The task is to find, among 11 films that contain barium, a crystal with a surface energy of 0.937 J/m², give or take 0.020 J/m². We compute the candidates one by one with SevenNet-0 in SevenNet 0.13.0. The table lists the mean nearest-neighbour distance of each candidate from earlier calculations.

```
candidate,crystal structure,film,mean nearest-neighbour distance (Å)
Ba2AgAuBi2(11-20),P-6m2,10.0 Å,3.0129
BaPd2BiSb(010),Pmm2,12.2 Å,2.8558
BaMg2(10-10),P6_3/mmc,5.7 Å,3.2753
BaMg2Pb2(100),P4/nmm,9.9 Å,3.0753
Ba2AuPtAs2(11-20),P-6m2,6.7 Å,2.7614
BaGeO3(001),P2_12_12_1,6.4 Å,1.9527
Ba2YNbO6(110),Fm-3m,12.0 Å,2.1837
BaFe2AsP(100),I4mm,3.8 Å,2.3870
Ba2TaBiO6(010),C2/m,9.1 Å,2.1669
BaPbS2(11-20),R-3m,8.7 Å,2.8042
BaTe(110),rock salt,9.8 Å,3.3906
```

In films that contain barium, a lower surface energy mostly goes with a larger mean nearest-neighbour distance, according to earlier results. This guides the search. We start with Ba2YNbO6(110), which gives 1.103 J/m². The value is above the target. We move to a larger mean nearest-neighbour distance and try BaFe2AsP(100) (2.3870 Å), which gives 0.927 J/m². The result meets the target of 0.937 J/m², so this is our crystal.